This section asks what biaxial strain in the (111) plane brings the mean nearest-neighbour distance of Zn3BeTe4 (P-43m) to 2.5601 Å. A tolerance of 0.0010 Å applies, and the calculations use SevenNet-l3i5 in SevenNet. Runs can be carried out at -0.75, 0, +0.75 and +1.5 %, and at no other setting.

The initial run is made at 0 % and gives 2.5705 Å. So far the value is too high. The relevant fact is that stretching a crystal usually moves its atoms apart. Accordingly, −0.75 % is tried next. Its result is 2.5600 Å. The target of 2.5601 Å is thus met within the tolerance. The search ends after two runs.